**Adjusting the strain along [0001] under uniaxial stress to set the minimum direct gap of ZrS2 (CdI2 type)**

We sought the strain along [0001] under uniaxial stress at which ZrS2 (CdI2 type) had a minimum direct gap of 1.75 eV, within 0.01 eV, and answered the question with r2SCAN+D3(BJ) in VASP 6.6.1. No settings other than -1.5, -1, -0.5 and 0 % could be used for the runs.

The first run, at −1.5 %, gave 1.72 eV. The opening run sat at the limit of the available settings and fell short of the target. With every remaining setting lying on one side, −0.5 % followed and gave 1.78 eV. A straight line through the two most recent runs met the target at roughly −1.00 %. Since −1 % was the nearest available setting, it was taken next. It gave 1.75 eV. This lay within the tolerance of the target, and the search ended there after three runs.

The complete record of runs, in the order in which they were made, is given in the following table.

| strain (%) | minimum direct gap (eV) |
|---|---|
| −1.5 | 1.72 |
| −0.5 | 1.78 |
| −1 | 1.75 |